Here is our question. Which of 9 iron-doped crystals that contain platinum has a substitution energy of 0.7 eV, within 0.1 eV? We calculate the substitution energy for one candidate at a time, using r2SCAN in the unnamed code. Here is a table of the distance to the site's neighbours for all candidates. The values come from earlier calculations.

| candidate | crystal structure | defect | mean distance to neighbours (Å) |
|---|---|---|---|
| Al3NiCuPt | R3m | Fe-doped, cell of 24 atoms | 2.733 |
| PtTe2 | CdI2 type | Fe-doped, cell of 27 atoms | 2.571 |
| Al2Pt | antifluorite | Fe-doped, cell of 48 atoms | 2.506 |
| HgPt5P | P4/mmm | Fe-doped, cell of 28 atoms | 2.847 |
| AgPt3 | Cu3Au type | Fe-doped, cell of 32 atoms | 2.752 |
| Pt2Si3 | P6_3/mmc | Fe-doped, cell of 30 atoms | 2.351 |
| Cs2PtI6 | Fm-3m | Fe-doped, cell of 36 atoms | 2.791 |
| TiPt3 | Cu3Au type | Fe-doped, cell of 32 atoms | 2.730 |
| PtSi | Pnma | Fe-doped, cell of 32 atoms | 2.574 |

We can use earlier results for iron-doped crystals that contain platinum. In these, a larger distance to the site's neighbours usually comes with a lower substitution energy. So the distance to the site's neighbours helps us choose. First we calculate Fe-doped AgPt3. The result is -1.1 eV. The result is below what we want. We turn to Fe-doped Al2Pt, which has a smaller distance to the site's neighbours of 2.506 Å. Its calculation gives 3.2 eV. The result is above what we want. We turn to Fe-doped Al3NiCuPt, which has a larger distance to the site's neighbours of 2.733 Å. Its calculation gives 0.2 eV. By a straight line through the last two points, the target lies near 2.695 Å in distance to the site's neighbours. Fe-doped TiPt3 (2.730 Å) is nearest and gives 0.7 eV. This is the crystal we were looking for. The search stops here.